Bi2Te3 (R-3m): the pressure required for a given density

The question was at which pressure the density of Bi2Te3 (R-3m) reaches 8.273 g/cm³, within 0.020 g/cm³. It was answered by calculations with MS-B86bl in VASP 6.6.1. The answer has to be looked for among 0, 1, 2 and 3 GPa, since runs are possible at these settings only.

The first run, at 0 GPa, gave 8.117 g/cm³. So far the value is too low. The next setting, 2 GPa, was picked on the side indicated by the fact that pressure raises the density, and it gave 8.429 g/cm³. From a straight line through the last two runs, the target is expected at about 1.0 GPa. The closest available setting is 1 GPa, and it gave 8.286 g/cm³. The tolerance is met by this value, so the search was concluded.